## Finding the strain along [100] under uniaxial stress that gives SrHfO3 (Imma) a chosen transverse strain

Let's find the strain along [100] under uniaxial stress at which the transverse strain of SrHfO3 (Imma) hits -0.123 %, within 0.020 %. We use SIESTA 5.4.2 with AM05 for each run. Keep in mind that runs are possible only at -1, -0.5, +0.5 and +1 %, and at no other setting.

Starting at +1 %, we get -0.218 %. Here the physics tells us where to go: a crystal that is stretched in one direction usually shrinks across it. Our value is too low, so we step to -0.5 % and get 0.113 %. If we draw a straight line through the last two points, it hits the target near +0.57 %. So we run at +0.5 %, the closest available setting, and get -0.111 %. This result is close enough to the target of -0.123 %, which ends the search.